The task is to find, among 13 crystals that contain aluminium, one with a Debye temperature of 914.0 K, give or take 20.0 K. Each candidate is calculated in turn with PBEsol in Quantum ESPRESSO 7.5. The following table shows the mean nearest-neighbour distance of each candidate. These values come from earlier calculations.

| candidate | structure | mean nearest-neighbour distance (Å) |
|---|---|---|
| Al2W3Mo3 | R32 | 2.5379 |
| MgAl2C2 | P-3m1 | 2.1011 |
| AlB3N4 | P-43m | 1.6372 |
| ScAl2InN4 | P4mm | 2.0158 |
| Al7As6P | R3m | 2.4373 |
| K2AlF5 | P4/mmm | 2.0577 |
| AlGaB2N4 | R3m | 1.6644 |
| AlGa2PN2 | I-4m2 | 2.0175 |
| LiTiAlPd | F-43m | 2.6363 |
| Al3GaSb4 | P-4m2 | 2.6581 |
| AlInAsP | P3m1 | 2.4341 |
| Al3BiAs2 | Imm2 | 2.5012 |
| AlIn3N4 | P-43m | 2.0056 |

For crystals that contain aluminium, the mean nearest-neighbour distance and the Debye temperature tend to move in opposite directions. Earlier results show that a larger mean nearest-neighbour distance mostly means a lower Debye temperature. The search follows that hint. The search opens with ScAl2InN4. Its Debye temperature is 780.0 K. That is too low, so the next candidate should have a smaller mean nearest-neighbour distance. The choice is AlIn3N4, whose mean nearest-neighbour distance is 2.0056 Å. It gives 441.7 K. The result for AlIn3N4 moved away from the target, against the rule of thumb. So the mean nearest-neighbour distance is not all that counts. The search goes on. To bring the result up, AlB3N4 is calculated next, with a smaller mean nearest-neighbour distance of 1.6372 Å. It gives 1447.9 K. The result is too high. The next pick is AlGaB2N4, with a larger mean nearest-neighbour distance of 1.6644 Å. It returns 920.3 K. That makes this crystal the answer. It took four runs to find it.